At which biaxial strain in the (001) plane does Ti2NbN3 (I4/mmm) attain a volume per atom of 9.810 Å³, to within 0.020 Å³? This was determined from LDA calculations performed with VASP 6.6.1. Calculations are available only at the following settings: 0, +0.75, +1.5 and +2.25 %.

We began at 0 %, which yields 9.567 Å³.

It is known that stretching a crystal usually gives it more volume. As the value so far was too low, the search moved to +1.5 %, where the result was 9.801 Å³. With the target of 9.810 Å³ reproduced within the tolerance, the search is complete.